Finding the share of Al replaced by In that gives AlN (wurtzite) a chosen lattice parameter a

The question is what share of Al replaced by In brings the lattice parameter a of AlN (wurtzite) to 3.175 Å, give or take 0.020 Å. It is settled by PBE calculations in GPAW 26.7.0. Runs are possible only at 0, 25, 50, 75 and 100 %.

A first run is made at 100 %. It gives 3.573 Å.

50 % comes next and gives 3.336 Å. The opening run, made at the end of the range, came out too high, which left only one direction to search.

On a linear estimate the target lies at about 16 %. The nearest setting that can be used is 25 %. It gives 3.233 Å.

Drawing a straight line through the last two results puts the target near 11 %. At 0 %, the nearest available, the value is 3.136 Å.

The search ends without a match. 0 % and 25 % are neighbours among the available settings, and their results bracket 3.175 Å, yet both fall outside the tolerance. The closer one is 0 %, with 3.136 Å. Linear interpolation puts the target at about 10 %.

All runs described above, in the order they were made:

```
share replaced (%)  a (Å)
100                 3.573
50                  3.336
25                  3.233
0                   3.136
```